For Si5Ge (P3m1), which pressure gives a density of 2.946 g/cm³ within 0.004 g/cm³? Calculations with Tersoff in LAMMPS answer this. The calculations cover 0, 1, 2 and 3 GPa. No other settings are available.

First run, at 0 GPa: 2.885 g/cm³. Current result: too low. From physics, pressure raises the density. So the search moves to 1 GPa. Result: 2.916 g/cm³. A linear estimate puts the target near 2.0 GPa. The run at 2 GPa, the nearest available, gives 2.945 g/cm³. This is within the tolerance. The search ends after three runs.